Question: which of 13 crystals that contain arsenic has a minimum optical phonon frequency of 65.5 cm⁻¹, within 4.0 cm⁻¹? The minimum optical phonon frequency is calculated with PBE in the unnamed code, one candidate at a time.

Bulk modulus for each candidate, from earlier calculations:

| candidate | structure | bulk modulus (GPa) |
|---|---|---|
| Nb2AsP | Imm2 | 174.31 |
| TaNbAsP | Imm2 | 182.23 |
| GaIn2SbAs2 | P-3m1 | 56.89 |
| In3AsP2 | I-4m2 | 54.62 |
| Al3As2P | P3m1 | 72.03 |
| GaInBAs3 | P3m1 | 64.56 |
| K2TaAsO6 | Fm-3m | 173.43 |
| Ga2SbAs | P-4m2 | 51.30 |
| Zr2As3PS12 | Pm | 15.09 |
| LiZnFe2As2 | P4mm | 96.45 |
| Al2SbAs | P-4m2 | 56.87 |
| AlGa2SbAs2 | P3m1 | 54.48 |
| In4SbAs2P | Amm2 | 46.55 |

The choice follows a trend seen in earlier results for crystals that contain arsenic. There, a higher bulk modulus mostly means a higher minimum optical phonon frequency.

1. First candidate: Zr2As3PS12, with 50.3 cm⁻¹.
2. This is too low. The next candidate is In4SbAs2P, whose bulk modulus is higher, at 46.55 GPa. It gives 33.2 cm⁻¹.
3. In4SbAs2P goes against the rule of thumb. Its result is further from the target. The bulk modulus alone does not decide. The search continues. Since the result falls short, the next pick has a higher bulk modulus: LiZnFe2As2 at 96.45 GPa, yielding 115.7 cm⁻¹.
4. Linear estimate: a bulk modulus of about 66.09 GPa. Nearest remaining candidate: GaInBAs3, with 64.56 GPa. Result: 44.5 cm⁻¹.
5. The last two results, joined by a straight line, point to a bulk modulus of about 73.97 GPa. Al3As2P, at 72.03 GPa, is the closest left. It gives 68.3 cm⁻¹.

That matches 65.5 cm⁻¹. Search done after five runs.